Which of 12 crystals that contain hafnium has a volume per atom of 12.694 Å³, within 0.500 Å³? We calculate the volume per atom for one candidate at a time, with PBE in the unnamed plane-wave code. Each candidate comes with a known mean atomic mass, listed below.

| candidate | structure | mean atomic mass (u) |
|---|---|---|
| Hf2NbF | I4/mmm | 117.22 |
| HfAg2Sn2 | I4/mmm | 126.33 |
| HfCl5 | R-3m | 59.29 |
| HfO3 | P2_1/m | 56.62 |
| Hf3SnTe8 | C2/m | 139.58 |
| HfC | P3m1 | 95.25 |
| HfB2 | P-6m2 | 66.70 |
| HfBr | Cmmm | 129.20 |
| HfSbH5 | R-3m | 43.61 |
| LaHfO | Immm | 111.13 |
| HfIn4SiO6 | C2 | 63.49 |
| Mg3Hf | Cu3Au type | 62.85 |

The choice follows a trend from earlier results for crystals that contain hafnium: a higher mean atomic mass mostly comes with a larger volume per atom. The first candidate is HfAg2Sn2. Its volume per atom comes out as 22.812 Å³. The result lies above the target. The next candidate needs a lower mean atomic mass. We take HfB2 (66.70 u) and get 20.483 Å³. Too high. HfO3 has a lower mean atomic mass, 56.62 u. Its result is 12.994 Å³. This is within the tolerance of the target, and the search stops after three runs.